For WGeO5 (I4mm), the pressure is adjusted until the volume per atom comes to 15.63 Å³, within 0.05 Å³. The volume per atom is calculated with PBE in VASP. Runs are available only at 0, 2, 4 and 8 GPa.

Run one is at 0 GPa and gives 16.55 Å³. So far the result is too high. Because pressure lowers the volume per atom, the search moved to 4 GPa. That run gave 16.06 Å³. A straight line through the last two results meets the target near 7.5 GPa. The run at 8 GPa gives 15.61 Å³. This is within the tolerance of the target, so the search stops.